The question here is which biaxial strain in the (001) plane brings the density of HfO2 (Pca2_1) to 10.431 g/cm³ within 0.020 g/cm³. It is answered with PBEsol calculations in GPAW 26.7.0. At settings other than -1.5, -0.75, 0, +0.75 and +1.5 %, no runs could be done.

At 0 %, the first calculation gives 10.540 g/cm³. Up to this point the value was too high. It is known that stretching a crystal usually lowers its density, so the search moved to +1.5 % and obtained 10.330 g/cm³. A linear estimate based on the last two runs points to about +0.78 %. We therefore run at +0.75 %, the closest available setting, and obtain 10.435 g/cm³. This is within the tolerance, so the search ended after three runs.